### Going through crystals of four elements to hit a chosen formation energy

Here we have 11 crystals of four elements, and we want the one whose formation energy is -1.59 eV/atom, within 0.06 eV/atom. We'll compute formation energy candidate by candidate with PBEsol in VASP.

From earlier calculations we already know the volume per atom for every candidate. The table lists them.

| candidate | structure | volume per atom (Å³) |
|---|---|---|
| Na3Li3Br2Cl4 | C2/m | 20.49 |
| Al5GaSb3As3 | Pm | 25.94 |
| K6CuAuO2 | P-6m2 | 30.21 |
| MnSnSbN | P3m1 | 20.12 |
| NbCo2SbS2 | Pmn2_1 | 15.89 |
| Li2Ga2Se3S | C2 | 22.15 |
| Sm2NiSnO6 | P4/mmm | 11.97 |
| La2TiGaS6 | Fm-3m | 20.39 |
| AgGeBO4 | I-4 | 11.84 |
| Hf2TiCN2 | P-3m1 | 10.99 |
| Al6Sb3AsP2 | P31m | 25.05 |

For crystals of four elements, a larger volume per atom has mostly gone with a higher formation energy in earlier results, so that's a useful guide here.

The first candidate is NbCo2SbS2, which gives -0.33 eV/atom. Since the result is above the target, we pick Hf2TiCN2 with its smaller volume per atom of 10.99 Å³. That gives -1.64 eV/atom. This crystal fits, and the search ends after two runs.